## Minimum direct gap of ScAlGa6O12 (P1) as a function of biaxial strain in the (001) plane

We search for the biaxial strain in the (001) plane that brings the minimum direct gap of ScAlGa6O12 (P1) to 2.66 eV. The tolerance is 0.02 eV. All runs use PBE in the unnamed code. Calculations can be done for -0.75, 0, +0.75 and +1.5 % and for no other setting.

We start at −0.75 %. The result is 2.77 eV. The first run at an extreme setting gave a value that was too high. This leaves settings on one side only. We therefore try +0.75 %. The result is 2.56 eV.

Drawing a straight line through the last two results gives about +0.04 %. The nearest setting we can use is 0 %. There the value is 2.67 eV. This is within the tolerance of the target, 2.66 eV. The search ends here, after three runs.